The question is which of 13 crystals that contain gallium reaches a formation energy of −0.498 eV/atom, to within 0.050 eV/atom. Each candidate is calculated separately with LAK, using VASP 6.6.1.

The mean atomic mass is known for all candidates and is given below.

```
candidate	structure	mean atomic mass (u)
Ga4SbAs2P	P-42m	72.68
Ga5Sb4As	Cm	91.06
GaIn2AsP2	P3m1	72.71
GaInSbAs	R3m	95.31
Sc3GaO	Pm-3m	44.12
ScGaO3	R3m	32.54
YAl2GaN4	Cm	33.58
Ta3Ga	Cmmm	153.14
AlGa2B3N6	P31m	23.57
Ga2Pd	antifluorite	81.96
GaIn3N4	P-4m2	58.78
Ga4As3P	Cm	66.83
AlGa3Ir4	Im-3m	125.63
```

For crystals that contain gallium, earlier results give a useful rule: when the mean atomic mass is higher, the formation energy is mostly higher too. The choice below follows this rule.

The first calculation is for AlGa2B3N6 and gives −0.706 eV/atom. The result is below the target. The next choice is a crystal with a higher mean atomic mass: YAl2GaN4, at 33.58 u. It gives −1.191 eV/atom. Against the expected tendency, YAl2GaN4 moved the result away from the target. The mean atomic mass alone does not determine the outcome. The search goes on. To raise the result, we choose a higher mean atomic mass. The candidate Ga4As3P (66.83 u) gives −0.490 eV/atom. This crystal meets the target of −0.498 eV/atom within the tolerance. The search ends here, after three runs.